For Al3GaSb4 (Pm), the share of Sb replaced by As is varied until the volume per atom reaches 27.830 Å³ within 0.300 Å³. Each run is an r2SCAN calculation in VASP. Results are available for 0, 25, 50, 75 and 100 %, and nowhere in between.

The search opens with a run at 50 %, which gives 25.976 Å³. This is too low, and one run does not show which way to go, so a second run follows at 75 %. It gives 24.402 Å³. A straight line through the last two runs reaches the target at about 21 %. The nearest available setting is 25 %, which gives 27.639 Å³. Since this lies within the tolerance of the target, no further runs are needed.